Which of 10 films with (11-20) faces that contain sulfur has an ionisation energy of 6.005 eV, within 0.050 eV? The search answers this by calculating one candidate at a time with PBE in the unnamed code. Earlier calculations give the mean nearest-neighbour distance for every candidate. They are listed below.

```
candidate,crystal structure,film,mean nearest-neighbour distance (Å)
CdPbTeS(11-20),R3m,4.3 Å,2.613
Mg2Hg2SeS3(11-20),R3m,10.5 Å,2.474
Cd2Hg2SeS3(11-20),P3m1,10.7 Å,2.500
Hg3TeS2(11-20),P3m1,8.8 Å,2.564
Sn2SeS(11-20),R-3m,4.2 Å,2.683
Sn4PbTe2S3(11-20),R3m,6.5 Å,2.697
CdHgSeS(11-20),P3m1,6.5 Å,2.550
Cd3Hg2Se2S3(11-20),R3m,4.3 Å,2.513
MgZn4S5(11-20),R3m,3.9 Å,2.275
Mg2Zn8Te5S5(11-20),–,"8 Å, Te at the surface",2.399
```

The choice of candidates is guided by earlier results. For films with (11-20) faces that contain sulfur, those with a larger mean nearest-neighbour distance mostly have a lower ionisation energy. The search starts with Sn2SeS(11-20). The result is 4.861 eV. The result is too low. So the search turns to a smaller mean nearest-neighbour distance. The choice is Mg2Zn8Te5S5(11-20), at 2.399 Å. Its result is 5.583 eV. The target is higher than this. A smaller mean nearest-neighbour distance is needed. MgZn4S5(11-20), with 2.275 Å, yields 6.246 eV. The mean nearest-neighbour distance of the wanted crystal is expected between 2.275 Å and 2.399 Å. This follows from the results so far and the rule used in the search. No untried candidate falls between these values. The search closes after three runs. The nearest result is that of MgZn4S5(11-20), at 6.246 eV.